Which of 14 crystals that contain palladium has a density of 6.976 g/cm³, to within 0.300 g/cm³? The density is calculated with PBEsol in VASP, one candidate at a time. For every candidate the mean atomic mass is known beforehand, as listed here.

```
candidate   structure  mean atomic mass (u)
PdPtTe2Se2       P3m1                119.11
CoPd        CsCl type                 82.68
CoPdSO            R3m                 53.35
ZnCo3Ni3Pd       P4mm                 65.58
V3Pd2          I4/mmm                 73.13
CdPdF6            R-3                 41.60
Ni3Pd            Cmmm                 70.62
NiPd3Si3Ge         Pm                 66.85
In2NiAuPd2       P3m1                116.36
Sr2AlPd2         Fdd2                 83.01
AuPd2Sn          P3m1                132.13
NiPd2SiGe2      P-4m2                 74.15
YPd2Si2        I4/mmm                 71.58
MnPdTe2         P-3m1                104.14
```

Among crystals that contain palladium, a higher mean atomic mass has mostly gone with a higher density in earlier results, and this guides which candidate to try.

The search opens with V3Pd2, which gives 8.930 g/cm³. Since the value is too high, we choose CoPdSO, with a lower mean atomic mass of 53.35 u, and obtain 7.072 g/cm³. So this is the crystal we were seeking, and no further candidates need be examined.